Aim: find the pressure at which the lattice parameter a of AlGaIn2P4 (R3m) reaches 4.0546 Å, within 0.0030 Å. Calculations with GFN1-xTB in tblite answer this. Runs are possible only at 0, 1, 2 and 3 GPa.

Run 1 is at 0 GPa. It gives 4.0746 Å. The value is too high. We know that pressure usually shortens the lattice parameters. So we move to 1 GPa. The result is 4.0549 Å. This lies within the tolerance. The search is complete after two runs.